Which of 11 crystals of space group P-3m1 that contain platinum has a shear modulus of 40 GPa, within 2 GPa? The shear modulus is calculated for one candidate at a time, with EAM in LAMMPS. The volume per atom of each candidate is known from earlier calculations and is listed below.

```
candidate	volume per atom (Å³)
AlCu2Pt	13.21
Ag5Pt	16.40
Fe2Co3Pt	11.42
Fe8Ni3Pt	11.67
Co3Pt2	12.90
Cu5Pt	12.18
Fe3Co2Pt	11.47
Cu9Au2Pt	12.62
Fe2Ni9Pt	11.07
FePt5	14.31
Co2Ni9Pt	11.07
```

Among crystals of space group P-3m1 that contain platinum, a larger volume per atom mostly goes with a lower shear modulus, according to earlier results. The search uses this to choose the next candidate.

First in line is Cu9Au2Pt, with a calculated value of 32 GPa. To bring the value up, the search moves to a smaller volume per atom. With 12.18 Å³, Cu5Pt is chosen, and it gives 41 GPa. This is the crystal that was sought, and no further candidates need to be checked.